# Screening crystals with the Heusler structure that contain antimony for their density

Among 8 crystals with the Heusler structure that contain antimony, which one has a density of 12.69 g/cm³ to within 0.20 g/cm³? We calculate the density with LDA in VASP 6.6.1, taking one candidate at a time. The known values of the mean atomic mass for all candidates are collected in the table below.

| candidate | mean atomic mass (u) |
|---|---|
| TiNi2Sb | 71.75 |
| ScNi2Sb | 71.03 |
| Li2AgSb | 60.88 |
| HfNi2Sb | 104.41 |
| MnNi2Sb | 73.52 |
| NaLi2Sb | 39.66 |
| ZrNi2Sb | 82.59 |
| HgPd2Sb | 133.80 |

Earlier results for crystals with the Heusler structure that contain antimony show that those with a higher mean atomic mass mostly have a higher density. We use this to guide the choice among the candidates.

The first candidate is NaLi2Sb. Its density is 3.56 g/cm³.

Too low. Following the rule of thumb, we move to a higher mean atomic mass and calculate HgPd2Sb (133.80 u), which gives 12.80 g/cm³.

Since the result falls within the tolerance, the search ends with this crystal.